Selection of crystals of space group P2/m by longitudinal speed of sound

Which of 9 crystals of space group P2/m has a longitudinal speed of sound of 6.62 km/s, within a tolerance of 0.10 km/s? To answer this, the longitudinal speed of sound is computed for each candidate in turn with SevenNet-0 in SevenNet. Previous calculations have established the mean nearest-neighbour distance of each candidate, and these values are summarized in the table.

```json
[
  {"candidate": "TaNb3O8", "mean nearest-neighbour distance (Å)": 2.006},
  {"candidate": "Si2GeSnO8", "mean nearest-neighbour distance (Å)": 1.840},
  {"candidate": "FeNiPtIr", "mean nearest-neighbour distance (Å)": 2.616},
  {"candidate": "TaNb3S8", "mean nearest-neighbour distance (Å)": 2.401},
  {"candidate": "FeNi2Pt", "mean nearest-neighbour distance (Å)": 2.580},
  {"candidate": "MgCdB4C4", "mean nearest-neighbour distance (Å)": 1.763},
  {"candidate": "ZrHf2NbN4", "mean nearest-neighbour distance (Å)": 2.248},
  {"candidate": "Hf2SiGeO8", "mean nearest-neighbour distance (Å)": 1.899},
  {"candidate": "TaNb3Se8", "mean nearest-neighbour distance (Å)": 2.579}
]
```

The choice of candidates rests on earlier findings for crystals of space group P2/m, according to which their mean nearest-neighbour distances and longitudinal speeds of sound mostly vary in opposite directions.

The initial candidate, FeNiPtIr, gives a value of 4.56 km/s. The value lies below the target. The next candidate is therefore ZrHf2NbN4, with a smaller mean nearest-neighbour distance of 2.248 Å, and its calculation yields 6.15 km/s. This result is too low, so a crystal with a smaller mean nearest-neighbour distance is taken next: TaNb3O8, whose mean nearest-neighbour distance is 2.006 Å. It gives 6.57 km/s. Accordingly, this is the crystal sought, and no further candidates need to be examined.